## Finding a match for a given band gap in crystals of three elements

Which of these 9 crystals of three elements has a band gap of 4.51 eV, within 0.20 eV? We calculate the band gap one candidate at a time, using PBE+rVV10L+U in VASP. Before these calculations, the structures were relaxed with PBEsol. The search starts from the known mean atomic mass of each crystal, listed here.

\begin{tabular}{lrr}
\hline
candidate & structure & mean atomic mass (u) \\
\hline
CdGeN2 & R-3m & 53.3 \\
MnNiO3 & R-3 & 32.3 \\
Si3GeO8 & C2 & 23.7 \\
RuSbO3 & P4mm & 54.2 \\
Ag5Br2Cl3 & Immm & 80.6 \\
BaZrO3 & cubic perovskite & 55.3 \\
BaTiO3 & cubic perovskite & 46.6 \\
Na6MnCl8 & Fm-3m & 31.8 \\
TaCrO4 & I4\_1md & 49.5 \\
\hline
\end{tabular}

For crystals of three elements, earlier results show a trend: those with a higher mean atomic mass mostly have a smaller band gap. The search uses this.

The first run is on TaCrO4. It gives 2.21 eV. Too low, so we look for a lower mean atomic mass. Si3GeO8 has 23.7 u. It gives 4.55 eV. That matches the target of 4.51 eV. This is the crystal sought.